## Finding the right pressure for the density of states at the Fermi level of NiPtSi (P6_3/mmc)

At what pressure does the density of states at the Fermi level of NiPtSi (P6_3/mmc) reach 0.573 states/eV per atom, within 0.003 states/eV per atom? Calculations with PBE in CP2K answer the question. The calculations could be run only at 0, 2.5, 5, 7.5 and 10 GPa.

At 0 GPa, the first calculation yields 0.658 states/eV per atom. The first run sat at one end of the range of settings, and its result came out too high. That leaves settings on one side only. The next run, at 5 GPa, gives 0.602 states/eV per atom.

Drawing a straight line through the last two results points to about 7.6 GPa. The closest setting we can use is 7.5 GPa. It gives 0.583 states/eV per atom. Right direction, not far enough. The search continues at 10 GPa, which yields 0.566 states/eV per atom. The two neighbouring settings 7.5 GPa and 10 GPa enclose the target of 0.573 states/eV per atom. Yet neither result lands within the tolerance. There is no setting in between to try. The best available is 10 GPa, at 0.566 states/eV per atom. A linear estimate places the target near 9.0 GPa.